Which of 10 crystals of space group C222 has a maximum zone-centre phonon frequency without LO shift of 165.86 cm⁻¹, to within 30.00 cm⁻¹? To answer this, the maximum zone-centre phonon frequency without LO shift is calculated for individual candidates in turn, using MACE-MPA-0 in MACE.

The mean atomic masses of the candidates are known beforehand and are tabulated below.

| candidate | mean atomic mass (u) |
|---|---|
| Ta2MoSi6 | 69.6 |
| Zr2TiNbO8 | 37.6 |
| Hf2WMoSi8 | 71.8 |
| Hf2SnO6 | 63.5 |
| Al8Cu3Ru | 42.3 |
| CoAgSn8 | 111.6 |
| W2MoSi6 | 70.2 |
| Ti2TaCo6 | 70.0 |
| In4AuPdSb4 | 125.0 |
| Hf2CO6 | 51.7 |

Previous results for crystals of space group C222 suggest that a higher mean atomic mass is mostly accompanied by a lower maximum zone-centre phonon frequency without LO shift. The next candidate is chosen on this basis.

The initial candidate is Hf2CO6, which gives 994.68 cm⁻¹. The result lies above the target, so In4AuPdSb4 is taken next because of its higher mean atomic mass of 125.0 u. It gives 124.09 cm⁻¹. From a straight line through the previous two results, the target should lie at a mean atomic mass of about 121.5 u. The nearest remaining crystal, CoAgSn8 at 111.6 u, gives 178.69 cm⁻¹. This is the crystal in question, and no further candidates are examined.